**A hunt through crystals that contain titanium for a given formation energy**

Can one of 14 crystals that contain titanium reach a formation energy of -0.7742 eV/atom? A match within 0.1000 eV/atom counts. We test candidates one after another with MACE-MPA-0, run in MACE 0.3.16.

Earlier calculations give the mean nearest-neighbour distance of each candidate. The table lists them.

| candidate | mean nearest-neighbour distance (Å) |
|---|---|
| ZrTiSiSnO8 (P-1) | 1.894 |
| Hf4TiSi2SnO16 (P-4m2) | 1.823 |
| Zr2HfTiSi4O16 (C2) | 1.740 |
| MgTi2ZnO6 (R3) | 1.902 |
| TiAl2 (I4_1/amd) | 2.722 |
| Ti2CS (P6_3/mmc) | 2.252 |
| TiSiC2 (R3m) | 1.927 |
| ZrHfTiPb3O9 (P3m1) | 2.090 |
| TiTaPb2O6 (P4/mmm) | 2.153 |
| Hf2Ti2AlN5 (Imm2) | 2.131 |
| TiSnO4 (Cmmm) | 1.999 |
| ZrTiS4 (R-3m) | 2.533 |
| Sr2TiGeO6 (Fm-3m) | 2.090 |
| Sr2HfTiO6 (C2/m) | 2.110 |

Among crystals that contain titanium, a larger mean nearest-neighbour distance mostly goes with a higher formation energy, according to earlier results. The search uses this to pick the next candidate.

For ZrTiSiSnO8, the first candidate, the formation energy is -2.7034 eV/atom. The result is below the target. We turn to a crystal with a larger mean nearest-neighbour distance: Ti2CS, at 2.252 Å. Its result is -1.2739 eV/atom. To bring the value up, we need a larger mean nearest-neighbour distance. ZrTiS4 has 2.533 Å and gives -1.1501 eV/atom. That is too low. So the next crystal should have a larger mean nearest-neighbour distance. We pick TiAl2, with 2.722 Å. It gives -0.4279 eV/atom. So the search comes up empty. The wanted mean nearest-neighbour distance should sit between 2.533 Å and 2.722 Å. That follows from the results so far and from the rule that guided the search. But none of the remaining candidates lies in that range. The closest was TiAl2, with -0.4279 eV/atom.